# Dependence of the Fermi velocity of MoB (Cmcm) on the biaxial strain in the (100) plane

The question here is which biaxial strain in the (100) plane gives MoB (Cmcm) a Fermi velocity of 6.00 ×10⁵ m/s, within 0.01 ×10⁵ m/s. It is answered by a series of r2SCAN calculations in VASP. Calculations are available only at the settings 0, +1.2, +2.4 and +3.6 %.

The initial run is made at 0 % and gives 6.09 ×10⁵ m/s. First run: extreme setting, value too high. Only the settings on one side remain, so +2.4 % comes next. Result: 6.00 ×10⁵ m/s. This is close enough to the target of 6.00 ×10⁵ m/s, and the search stops.